We search for the biaxial strain in its plane that gives TaInPCl (single layer) a maximum zone-centre phonon frequency without LO shift of 433.1 cm⁻¹ within 1.0 cm⁻¹. The maximum zone-centre phonon frequency without LO shift is calculated with PBE in GPAW. Only the settings -1.5, 0, +1.5 and +3 % are available for calculation.

A first calculation at +3 % gives 421.7 cm⁻¹. At the starting setting, which lies at one end of the range, the value came out too low. All remaining candidates lie on one side of this setting. Of these, 0 % was run next. Its result is 438.6 cm⁻¹. Drawing a straight line through the last two runs gives about +1.0 %. At +1.5 %, the nearest available setting, the result is 432.7 cm⁻¹. This is within the tolerance. The search is complete.